What pressure brings the mean nearest-neighbour distance of Si2Ge (Cm) to 2.3575 Å, within 0.0020 Å? This was settled by calculations with SevenNet-0, using SevenNet 0.13.0. The settings at which runs are possible are limited to 0, 2, 4 and 6 GPa.

At 0 GPa, the first run gave 2.3930 Å. So far the value is too high. The next setting, 2 GPa, was picked on the side indicated by the fact that pressure usually brings the atoms closer together, and it gave 2.3746 Å.

The last two runs, joined by a straight line, reach the target at about 3.9 GPa. The run at 4 GPa, the nearest available setting, gave 2.3584 Å. The tolerance is met by this value, so the search was concluded.